## The strain along [001] under uniaxial stress at which Mg2AsP7 (P1) attains a given minimum direct gap

A search was made for the strain along [001] under uniaxial stress at which the minimum direct gap of Mg2AsP7 (P1) equals 1.176 eV to within 0.006 eV, using HSE06 as implemented in VASP. Only the settings -3, -2, -1 and 0 % can be examined, as the runs are restricted to these values.

The value obtained at 0 %, the starting point, is 1.253 eV.

With the first run placed at one end of the range of settings and its result too high, the remaining candidates all lay on one side, and the following run, at -2 %, gave 1.176 eV.

That result falls within the tolerance, which brought the search to an end.